# Search for the strain along [100] under uniaxial stress that gives Sr3HfTiO7 (I4mm) the wanted transverse strain

Here the question is at what strain along [100] under uniaxial stress the transverse strain of Sr3HfTiO7 (I4mm) comes to −0.443 % within 0.050 %, and it is answered by PBEsol calculations run in VASP 6.6.1. Runs are restricted to -2.4, -1.2, +1.2 and +2.4 %.

Starting at +1.2 %, the calculation yields −0.235 %.

It is known that a crystal that is stretched in one direction usually shrinks across it. With the current value too high, +2.4 % is chosen next and yields −0.463 %. With this value inside the tolerance, the search is complete.